Phosphorus-doped crystals with a prescribed substitution energy

The search covers 17 phosphorus-doped crystals, with a substitution energy of 3.31 eV, within 0.30 eV, as the aim. One candidate at a time is calculated with PBEsol in VASP.

For each candidate the change in volume per atom is known from earlier calculations and appears in the following table.

\begin{tabular}{lrrr}
\hline
candidate & crystal structure & defect & change in volume (\%) \\
\hline
WMoC & I-4m2 & P-doped, cell of 30 atoms & 2.752 \\
Sb2TeSeS & P-1 & P-doped, cell of 30 atoms & -1.955 \\
Ge & diamond & P-doped, cell of 32 atoms & 0.034 \\
Ta3NbC3 & R3m & P-doped, cell of 28 atoms & 2.783 \\
Ca3CdO4 & Cmmm & P-doped, cell of 32 atoms & 4.688 \\
Na4CaCS & P-6m2 & P-doped, cell of 28 atoms & 0.754 \\
Hf2Si3C5 & P3m1 & P-doped, cell of 30 atoms & 3.390 \\
MgVCrO4 & Imma & P-doped, cell of 28 atoms & -2.385 \\
TaMoN2 & P3m1 & P-doped, cell of 32 atoms & 2.993 \\
Ga3AlN4 & P3m1 & P-doped, cell of 32 atoms & 4.286 \\
MgZn5Te3S3 & P3m1 & P-doped, cell of 36 atoms & -0.119 \\
Cd4Te3Se & P-43m & P-doped, cell of 32 atoms & -1.095 \\
Mg6ZnCdO8 & P4/mmm & P-doped, cell of 32 atoms & 10.100 \\
VC & rock salt & P-doped, cell of 32 atoms & 3.450 \\
Zr5HfN6 & Pmmm & P-doped, cell of 24 atoms & 4.297 \\
Al2Ga3As5 & Cm & P-doped, cell of 30 atoms & -0.790 \\
SnSiO4 & P2\_1 & P-doped, cell of 24 atoms & 6.918 \\
\hline
\end{tabular}

In phosphorus-doped crystals, as earlier results show, the substitution energy mostly rises with the change in volume per atom, being higher where the change in volume per atom is larger, and the choice follows this. The calculation for P-doped Cd4Te3Se, taken first, yields 1.70 eV. Since the result is too low, P-doped Na4CaCS is taken next, with its larger change in volume per atom of 0.754 %. It gives 2.52 eV. Drawn through the last two results, a straight line meets the target at a change in volume per atom of about 2.535 %. Nearest among those left is P-doped WMoC, at 2.752 %. It yields 2.15 eV. The rule of thumb fails for P-doped WMoC, whose result moved away from the target, so more than the change in volume per atom is at work. The search goes on. Since the result is too low, P-doped Ca3CdO4 is taken next, with its larger change in volume per atom of 4.688 %. It gives 6.92 eV. A straight line through the last two results puts the target at a change in volume per atom of about 3.223 %. Of the crystals left, P-doped Hf2Si3C5 comes nearest, at 3.390 %, and gives 0.01 eV. A linear estimate from the last two results places the target near a change in volume per atom of 4.010 %. The closest remaining candidate is P-doped Ga3AlN4 (4.286 %), which gives 3.16 eV. The result meets the target of 3.31 eV within the tolerance, so this is the crystal sought.